Among 8 crystals that contain lutetium, we look for one with an elastic constant C12 within 0.9 GPa of 125.2 GPa. Calculations with PBE in SIESTA are run for one candidate at a time. Earlier calculations give the formation energy of each candidate, as listed in the table below.

\begin{tabular}{lrr}
\hline
candidate & structure & formation energy (eV/atom) \\
\hline
Lu2InN3 & I4/mmm & -1.2970 \\
LuMg & CsCl type & -0.0297 \\
LuHg & CsCl type & -0.5689 \\
LuMgHg2 & Heusler & -0.8039 \\
LuAu & CsCl type & -0.8835 \\
NaLuO2 & I4\_1/amd & -2.8235 \\
LuMgZn2 & Heusler & -0.3613 \\
LuH2 & fluorite & -0.7428 \\
\hline
\end{tabular}

In crystals that contain lutetium, as earlier results show, the elastic constant C12 is mostly lower where the formation energy is higher. This points to which candidate to take.

First, LuH2 is calculated. The result is 63.2 GPa. The value falls short of the target, which points to a crystal with a lower formation energy. NaLuO2 has −2.8235 eV/atom, and its calculation gives 124.8 GPa. No further crystals need to be checked, since this one is within the tolerance of the target.